**Which pressure brings the lattice parameter c of MgAlInO4 (R3m) to a set value**

At which pressure does MgAlInO4 (R3m) have a lattice parameter c of 25.027 Å, within 0.010 Å? To find out, we run r2SCAN calculations in the unnamed code at several settings. Calculations are available only at 0, 1.5, 3 and 4.5 GPa, so the answer has to be chosen from among these settings.

At 3 GPa, the first run gives a value of 24.963 Å.

As the value we have is too low, we use the fact that pressure usually shortens the lattice parameters to decide where to go next. This points to 1.5 GPa, for which the calculation gives 25.033 Å.

With this result inside the tolerance, the search is finished.

An interpolation between the runs puts exactly 25.027 Å at roughly 1.63 GPa.